**Finding the biaxial strain in the (0001) plane that gives PdIr (R-3m) the in-plane stress we want**

Our goal here is an in-plane stress of -13.133 GPa for PdIr (R-3m), within 1.000 GPa. We vary the biaxial strain in the (0001) plane and calculate each setting with PET-OMat-S in UPET. The settings we can actually compute are -2.4, -1.2, +1.2 and +2.4 %, and that is the full list.

Our first try is at -1.2 %, and it comes out at -6.013 GPa.

Right now we are too high. Here the physics helps: more stretching needs more tensile stress. That points us to -2.4 %, which gives -13.367 GPa.

This one lands close enough to -13.133 GPa, inside the tolerance, and the search ends.

Reading between the runs, we'd reach exactly -13.133 GPa at about -2.36 %.